The pressure is sought at which MnCo2Si (Heusler) has a mean nearest-neighbour distance of 2.4170 Å, with a tolerance of 0.0010 Å. Calculations with MACE-MPA-0 in MACE decide the question. Only the settings 0, 2.5, 5 and 7.5 GPa can be computed.

A first calculation at 0 GPa returns 2.4274 Å. Present result: too high. Relevant relation: pressure usually brings the atoms closer together. Next setting: 5 GPa. Result at 5 GPa: 2.4077 Å. The linear estimate based on the last two runs is 2.6 GPa. At 2.5 GPa, the nearest setting available, the result is 2.4172 Å. The deviation from 2.4170 Å is within the tolerance. The search is complete after three runs.